We have 12 point defects in crystals that contain cadmium and want the one whose change in volume per atom is -1.05 %, give or take 0.20 %. Using HSE06 in the unnamed plane-wave code, we compute the change in volume per atom candidate by candidate.

From earlier calculations we already know the distance to the site's neighbours of each candidate:

| candidate | crystal structure | defect | mean distance to neighbours (Å) |
|---|---|---|---|
| ZnCd5Se2S4 | Cm | Br-doped, cell of 24 atoms | 2.8576 |
| CdS | wurtzite | Ca-doped, cell of 36 atoms | 2.6888 |
| BeCdGe2P4 | I-4 | Hg-doped, cell of 40 atoms | 2.4958 |
| MgCd2Hg2Te5 | I-4m2 | Se-doped, cell of 30 atoms | 2.7105 |
| AlCdBiTe | R3m | Br-doped, cell of 28 atoms | 2.9580 |
| CdCuAgSiTe4 | I-4 | 20% Pb | 3.0865 |
| Zn4CdTe4Se | Imm2 | Hg-doped, cell of 50 atoms | 2.7556 |
| InCdAgSe3 | Cm | Na-doped, cell of 36 atoms | 2.7761 |
| CdCN2 | R-3m | Al-doped, cell of 32 atoms | 2.0448 |
| CdSiP2 | I-42d | Mo-doped, cell of 40 atoms | 2.3743 |
| CdCu2SiS4 | Pmn2_1 | Zn-doped, cell of 32 atoms | 2.3893 |
| CdP2 | Pna2_1 | In-doped, cell of 24 atoms | 2.6155 |

The choice is guided by earlier results for point defects in crystals that contain cadmium, in which those with a larger distance to the site's neighbours mostly have a larger change in volume per atom. Our first calculation, for Al-doped CdCN2, gives -2.87 %. That is too low, so next we take a crystal with a larger distance to the site's neighbours: Mo-doped CdSiP2, whose distance to the site's neighbours is 2.3743 Å. It gives -1.00 %. Close enough to -1.05 %. This crystal is the one we were after.